Here the goal is a minimum direct gap of 6.427 eV, to within 0.090 eV, among 8 crystals that contain cadmium. I did the calculations one by one with mBJ in VASP 6.6.1. For the structures I used PBEsol relaxations done in advance, with a different method from the one used here. I started from the mean atomic mass, which is known for all candidates:

| candidate | mean atomic mass (u) |
|---|---|
| Mg2Zn3CdS6 (P3m1) | 46 |
| Zn6Cd2SeS7 (Cm) | 58 |
| MgCdSn2O6 (R3) | 47 |
| Zn4CdSe5 (I-4m2) | 77 |
| ZnBe2Cd3S6 (P1) | 51 |
| MgZn2CdS4 (P3m1) | 49 |
| CsCdP3O6 (R3) | 39 |
| ZnCdC2O6 (R-3) | 30 |

In earlier results for crystals that contain cadmium, the ones with a higher mean atomic mass mostly had a smaller minimum direct gap, which is what I used here.

1. First I calculated MgZn2CdS4 and got 3.360 eV.
2. That is too low. The next candidate has a lower mean atomic mass. It is ZnCdC2O6, at 30 u, and it gives 6.411 eV.

So this crystal is the answer, after two runs.